Searching crystals of space group P-6m2 for a wanted transverse speed of sound

Goal: among 15 crystals of space group P-6m2, one with a transverse speed of sound of 2.24 km/s, within 0.10 km/s. I run PET-OMAD-S in UPET on the candidates one after the other.

Earlier calculations give the following mean nearest-neighbour distances for the candidates:

| candidate | mean nearest-neighbour distance (Å) |
|---|---|
| Zr4AlGe | 2.815 |
| InAg3Au3Sn | 2.907 |
| Sc3Hf | 3.120 |
| MgTiAl2N4 | 1.934 |
| BaScGeH | 2.513 |
| Mg7Zn | 3.067 |
| BaPdAs | 2.809 |
| Sc5GaN6 | 2.110 |
| Li6GaCu | 2.687 |
| SiGe | 2.385 |
| TiMoSiGe | 2.561 |
| CuRh3 | 2.628 |
| NiCu3 | 2.488 |
| Al3Ir | 2.621 |
| CuRu3 | 2.603 |

I go by a trend among crystals of space group P-6m2: a larger mean nearest-neighbour distance usually comes with a lower transverse speed of sound.

1. I started with CuRh3 and got 3.11 km/s.
2. The result is above the target, so I picked Zr4AlGe, with a larger mean nearest-neighbour distance of 2.815 Å. Result: 2.89 km/s.
3. Above target. Next candidate: Mg7Zn, mean nearest-neighbour distance 3.067 Å, which is larger. It gives 2.92 km/s.
4. With Mg7Zn the result got further from the target, so the mean nearest-neighbour distance alone does not decide it. To bring the value down I chose Sc3Hf, whose mean nearest-neighbour distance of 3.120 Å is larger. Its result is 2.29 km/s.

Close enough to 2.24 km/s. This is the one.